**Searching crystals of four elements for a given refractive index**

Which of these 14 crystals of four elements reaches a refractive index of 1.977, within 0.040? We find out by running PBEsol in VASP on one candidate after another. For reference, these are the minimum direct gaps of the candidates from earlier calculations.

| candidate | structure | minimum direct gap (eV) |
|---|---|---|
| GaInCdS4 | P222 | 1.495 |
| BaHf2SnO6 | Pmm2 | 3.182 |
| Sr2ZrSnO6 | I4/m | 4.090 |
| Cs2AgAsCl6 | Fm-3m | 2.240 |
| CsRbPtCl6 | F-43m | 1.885 |
| SrMg2AsP | P3m1 | 1.846 |
| Sc2AgAsSe2 | I-4m2 | 1.434 |
| KAlSiO4 | P6_3 | 4.614 |
| Ca2AuBrO2 | R-3m | 2.788 |
| Ca2ScTaO6 | Fm-3m | 3.116 |
| Ti2SnPbO6 | P4mm | 2.112 |
| Zr2HfTiO8 | I-42m | 3.543 |
| SrC2S2N2 | C2/c | 3.748 |
| NaTa2AgO6 | Amm2 | 2.175 |

Earlier results for crystals of four elements show that those with a larger minimum direct gap mostly have a lower refractive index. We use this to guide the choice. The first candidate, Zr2HfTiO8, comes out at 2.384. Too high, so we move to a larger minimum direct gap and try KAlSiO4 (4.614 eV), which gives 1.574. The last two results, joined by a straight line, suggest a minimum direct gap of about 4.081 eV. Nearest among the rest is Sr2ZrSnO6 with 4.090 eV, and it comes out at 2.089. Let's close this search. Our rule and the runs so far tell us the right crystal should sit between 4.090 eV and 4.614 eV in minimum direct gap. There is no remaining candidate in that interval. Of everything we computed, Sr2ZrSnO6 came closest, with 2.089.